At what strain along [100] under uniaxial stress does Mg7ZnO8 (Cmmm) have a band gap of 3.925 eV, within 0.006 eV? PBE runs in SIESTA are used to find out. Structures come from an earlier relaxation with LDA. At -2.25, -1.5, -0.75 and 0 % a run is possible, and at no other setting.

Run one: −0.75 %, giving 3.884 eV.

That is too low. One run cannot show which way to go, so a second one follows at 0 %. It gives 3.841 eV.

By a linear estimate, the target lies near −1.47 %. The next run uses the nearest setting, −1.5 %, and returns 3.926 eV.

Close enough to 3.925 eV. The search stops after three runs.